Search among single layers for a crystal with a set ionisation energy

It is to be found which of 9 single layers reaches an ionisation energy of 6.1 eV to within 0.2 eV. For this, HSE06@PBE calculations in GPAW are run on one candidate at a time. All calculations were performed on structures previously relaxed with r2SCAN. Earlier calculations provide the band gap of every candidate, as shown below.

| candidate | band gap (eV) |
|---|---|
| Ga8Te2Se5S | 2.5 |
| Pb8Se5S3 | 2.0 |
| Pb8SeS7 | 2.2 |
| CdCl2 | 5.3 |
| KI | 5.0 |
| HgCl2 | 3.8 |
| LaTe2I2 | 1.8 |
| InBr3 | 4.2 |
| ZrI2 | 0.8 |

The selection is guided by a trend seen in earlier results for single layers: where the band gap is larger, the ionisation energy is mostly higher as well.

A first calculation was made for ZrI2, giving 4.2 eV.

Since the result was too low, Ga8Te2Se5S was chosen next for its larger band gap of 2.5 eV. A value of 6.1 eV was obtained.

The target of 6.1 eV is met by this crystal, so the search is ended here.